A target Young's modulus among crystals of space group Cm that contain sulfur

The aim is to find, among 13 crystals of space group Cm that contain sulfur, one with a Young's modulus of 77.6 GPa to within 3.0 GPa. Each candidate was calculated in turn with MACE-MPA-0 in MACE 0.3.16. Previous calculations provide the volume per atom for every candidate, listed below.

\begin{tabular}{lr}
\hline
candidate & volume per atom (Å³) \\
\hline
Zn4Cd2Te3S3 & 26.7 \\
Al3InS6 & 20.6 \\
MgZn2CdS4 & 22.4 \\
Hf2Si2SO7 & 12.6 \\
CoNiSiS4 & 16.3 \\
Mg5HgTeSe4S & 28.3 \\
HfSn3Se2S6 & 25.0 \\
Ge4SN4O & 14.8 \\
Mg5HgTe2Se3S & 29.4 \\
TiSn3Se2S6 & 23.9 \\
Mg2ZnCdS4 & 23.1 \\
Mg5HgTe3Se2S & 30.5 \\
ZrSn3Se2S6 & 25.1 \\
\hline
\end{tabular}

Going by earlier results for crystals of space group Cm that contain sulfur, candidates with a larger volume per atom should mostly have a lower Young's modulus, so the choice is made on that basis.

The search starts with Mg5HgTeSe4S, giving 42.2 GPa. The value is too low, so the next candidate, MgZn2CdS4, has a smaller volume per atom (22.4 Å³). It yields 61.9 GPa. A linear estimate from the last two points suggests a volume per atom near 17.7 Å³. The closest remaining candidate is CoNiSiS4, at 16.3 Å³, giving 87.3 GPa. The last two results, taken on a straight line, point to a volume per atom near 18.6 Å³. Next is Al3InS6, closest at 20.6 Å³. It gives 78.9 GPa. This is the crystal sought, so the search ends here.